The question is which of 10 crystals of space group R3m that contain sulfur has a density of states near the Fermi level of 0.23 states/eV per atom, within 0.03 states/eV per atom. The density of states near the Fermi level is calculated for one candidate at a time with optB88-vdW in CP2K.

Values of mean atomic mass are known in advance for all candidates and are shown below.

| candidate | mean atomic mass (u) |
|---|---|
| ScNbPS2 | 46.6 |
| NbSeS | 68.0 |
| ZnSiPbS4 | 61.3 |
| ReMoS4 | 68.4 |
| CuSbS2 | 62.4 |
| PdPtTeS | 115.3 |
| ZnSiS3 | 37.9 |
| ReTeS | 115.3 |
| GeBiSbS4 | 75.9 |
| TaSeS | 97.3 |

Earlier results for crystals of space group R3m that contain sulfur indicate that those with a higher mean atomic mass mostly have a higher density of states near the Fermi level, and the choice was guided by this.

Starting with ZnSiPbS4, a value of 0.29 states/eV per atom is found.

As the result is above the target, ScNbPS2 was chosen next for its lower mean atomic mass (46.6 u). This gives 0.49 states/eV per atom.

Contrary to the rule of thumb, ScNbPS2 moved the result away from the target. Mean atomic mass alone does not decide the outcome, and the search goes on. As the result is above the target, ZnSiS3 was chosen next for its lower mean atomic mass (37.9 u). This gives 0.25 states/eV per atom.

The search therefore stops here, since this is the crystal that was sought.